Which of 8 crystals that contain carbon has an effective electron mass of 0.785 mₑ, within 0.030 mₑ? The effective electron mass is calculated with PBE in Quantum ESPRESSO, one candidate at a time. Values of the band gap from earlier calculations are collected below for all candidates.

| candidate | band gap (eV) |
|---|---|
| CO2 (P3_221) | 6.1 |
| Al2CS (R3m) | 0.9 |
| SiGeC4N8 (P-43m) | 4.4 |
| HfSi3C4 (P3m1) | 0.9 |
| Ag2CO3 (C2/c) | 1.5 |
| Al4C3 (R-3m) | 1.3 |
| Si2GeSn2CN8 (Pm) | 1.0 |
| NaLi2C3N3O3 (Cm) | 4.7 |

Among crystals that contain carbon, a larger band gap has mostly gone with a larger effective electron mass in earlier results. The search uses this as a guide.

Al4C3 is the first candidate. Its effective electron mass is 0.345 mₑ.

NaLi2C3N3O3 follows, as its band gap of 4.7 eV is larger and the last result was too low. The result is 0.684 mₑ.

The last two results, joined by a straight line, suggest a band gap near 5.7 eV. Next is CO2 (6.1 eV), the closest remaining, with 1.162 mₑ.

After three runs, no crystal matching the target of 0.785 mₑ was found. The results and the search rule place the required band gap between 4.7 eV and 6.1 eV. No remaining candidate lies in this interval. Closest so far: NaLi2C3N3O3, with 0.684 mₑ.